Search among crystals that contain vanadium for a target minimum direct gap

This search looked among 15 crystals that contain vanadium for one with a minimum direct gap of 0.73 eV, within 0.09 eV, calculating one candidate after another with r2SCAN in the unnamed plane-wave code. Earlier calculations had already given the formation energy of every candidate. These values are listed below.

| candidate | structure | formation energy (eV/atom) |
|---|---|---|
| LaYV2O8 | I-4 | −3.261 |
| TaVMoO8 | Cm | −2.488 |
| Mg2VGaP4 | I-4 | −0.435 |
| V3Ga3N8 | P-6 | −0.630 |
| V3In3N8 | P-6 | −0.377 |
| Li2TaVO6 | R-3 | −2.650 |
| Sc3V3N8 | P-6 | −1.233 |
| Ta3VO10 | Amm2 | −2.821 |
| Ta2NbVO10 | Pm | −2.857 |
| V2MoO8 | Cmm2 | −2.286 |
| YScV2O8 | I-4 | −3.186 |
| V2O5 | Pmmn | −2.467 |
| YV2AlO8 | I-4 | −2.864 |
| VCu3O4 | I-42m | −1.341 |
| VAgO3 | Fd-3m | −1.692 |

For crystals that contain vanadium, a higher formation energy had mostly gone with a smaller minimum direct gap in earlier results, and this was used to decide which candidate to try.

1. TaVMoO8 came first and gave a minimum direct gap of 1.86 eV.
2. Being too high, the result pointed to a higher formation energy. Sc3V3N8 (−1.233 eV/atom) was calculated next and gave 1.33 eV.
3. The value was above the target. A higher formation energy was needed, and Mg2VGaP4, at −0.435 eV/atom, gave 0.73 eV.

That result was within the tolerance, and the search among the crystals ended with this one.